At which share of Mo replaced by W does the ionisation energy of MoSe2 (single layer) reach 5.18 eV, to within 0.01 eV? Calculations with PBEsol in GPAW 26.7.0 answer the question. The available runs cover 0, 25, 50, 75 and 100 % and nothing in between.

At 75 %, the first calculation yields 5.20 eV.

The value is above the target. One point gives no direction, so we try 25 % next and get 5.31 eV.

That step went the wrong way, so the next run lies on the other side, at 100 %. It gives 5.14 eV.

No setting reaches the target of 5.18 eV. It lies between the results for the neighbouring settings 75 % and 100 %, but neither is within the tolerance. The closer of the two is 75 %, with 5.20 eV, and a straight line between the two results meets the target at about 83 %.